The aim is a Fermi velocity of 12.07 ×10⁵ m/s (tolerance 0.01 ×10⁵ m/s) for InAgAuPd (F-43m), to be reached by varying the biaxial strain in the (111) plane. Calculations use PBE in SIESTA. These calculations start from structures relaxed with LDA. No setting other than -1.5, -0.75, 0, +0.75 and +1.5 % can be sampled.

Starting from 0 %, the calculation gives 12.01 ×10⁵ m/s. With the result below the target and only one point available, a run at -0.75 % tests the direction. It returns 12.07 ×10⁵ m/s. After two runs, -0.75 % satisfies the target with a value of 12.07 ×10⁵ m/s.